Goal: a mean nearest-neighbour distance of 2.425 Å (within 0.002 Å) for W3MoS8 (P-6m2), to be reached by adjusting the biaxial strain in the (0001) plane. All runs used PBE+D3(BJ) in VASP. Runs were possible only at 0, +1.5, +3 and +4.5 %.

Run 1 was made at 0 % and gave 2.405 Å. Since the value was too low and stretching a crystal usually moves its atoms apart, the setting was moved to +3 %. That run gave 2.426 Å. That met the target within the tolerance. The search was closed after two runs. An interpolation between the runs put the exact value of 2.425 Å at about +2.86 %.